Y2O3 (P-3m1): the volume per atom as a function of the biaxial strain in the (0001) plane

At which biaxial strain in the (0001) plane does the volume per atom of Y2O3 (P-3m1) reach 13.90 Å³, within 0.02 Å³? Calculations with mBEEF in VASP 6.6.1 are used to find out. Runs can be performed at 0, +0.8, +1.6 and +2.4 % and at no other settings.

The first run, at 0 %, gives 13.66 Å³. It is established that stretching a crystal usually gives it more volume. With the value so far too low, the search continues at +1.6 %. The result is 13.85 Å³. The target has not yet been reached in this direction, so +2.4 %, further along, is tried next and gives 13.94 Å³. The results for +1.6 % and +2.4 %, two neighbouring settings, enclose the target of 13.90 Å³, yet neither is within the tolerance. No setting is found. The best available is +2.4 %, with 13.94 Å³. Linear interpolation between the two suggests about +2.04 %.